We want to find, among 8 crystals of space group R3, one whose Debye temperature is 578.1 K to within 3.0 K. Each candidate is calculated in turn with rigid-ion Morse in LAMMPS 22 Jul 2025. The following table gives the known mean atomic mass for every candidate.

| candidate | mean atomic mass (u) |
|---|---|
| Zr2FeCuO6 | 40 |
| Zn4SiGeSn2O12 | 40 |
| BaFe2SnO6 | 46 |
| Zn4SiGe3O12 | 35 |
| ZrTiMn2O6 | 34 |
| MgZn3Si2Sn2O12 | 35 |
| ZrMn2SnO6 | 42 |
| Mg2ZrTiO6 | 28 |

Earlier results help here. Among crystals of space group R3, those whose mean atomic mass is higher mostly have a Debye temperature that is lower, and this guides the choice.

1. A first calculation for BaFe2SnO6 yields a Debye temperature of 474.2 K.
2. That falls short, so a crystal with a lower mean atomic mass is next. For Zn4SiGe3O12, with a mean atomic mass of 35 u, we find 676.3 K.
3. The result is too high. Following the rule of thumb, we pick ZrMn2SnO6, which has a higher mean atomic mass of 42 u, and obtain 576.3 K.

This is the crystal that was sought, so the search ends here.